# Search over biaxial strain in the (001) plane for a wanted elastic constant C12 of B3AsN2 (I-4m2)

It was to be found at which biaxial strain in the (001) plane the elastic constant C12 of B3AsN2 (I-4m2) comes to 53.00 GPa, within 0.60 GPa. For this, calculations were run with PBEsol in Quantum ESPRESSO 7.5. Only -1.6, -0.8, 0, +0.8 and +1.6 % are available as settings for these runs.

A value of 60.81 GPa was obtained from the first run, at -0.8 %. Too high a value was obtained, and one run does not show which way to go. A second run at +0.8 % gave 54.38 GPa. The step brought the value closer, but not close enough, so +1.6 % was tried next, further in the same direction. It gave 52.76 GPa. The tolerance is met by this value, so the search was concluded.

For reference, the runs are collected in the table below, in order of execution.

| strain (%) | C12 (GPa) |
|---|---|
| -0.8 | 60.81 |
| 0.8 | 54.38 |
| 1.6 | 52.76 |